### Worked example: tuning the band gap of Zn4TeS3 (P3m1) through the thickness of a film with (11-20) faces

The task in this exercise is to find the thickness of a film with (11-20) faces that brings the band gap of Zn4TeS3 (P3m1) to 3.3 eV, to within 0.1 eV, using RPBE as implemented in GPAW 26.7.0. These values were computed on structures relaxed beforehand with PBEsol. Calculations are available only at the following settings: 3.9, 5.9, 7.8 and 9.8 Å.

At 7.8 Å, the first result is 2.2 eV.

One run cannot show whether to increase or decrease the setting, and the value is too low. At 5.9 Å we obtain 2.4 eV.

The direction was right, the distance too short. Going on to 3.9 Å yields 3.3 eV.

We have reached the target of 3.3 eV within the tolerance, so we stop.